Calculations with PBE in the unnamed code are carried out at several settings of pressure in order to determine where the lattice parameter a of RbKCd2O3 (R-3m) reaches 6.53 Å, within 0.02 Å. Runs can be carried out at 0, 1, 2 and 3 GPa only.

An initial calculation at 0 GPa yields 6.87 Å.

At this stage the result is too high. It is known that pressure usually shortens the lattice parameters. The search therefore moves to 2 GPa, where the calculated value is 6.63 Å.

On a linear estimate from the last two runs, the target lies near 2.8 GPa. The closest setting available is 3 GPa, and the result there is 6.54 Å.

This value agrees with the target of 6.53 Å within the tolerance, so no further run is required.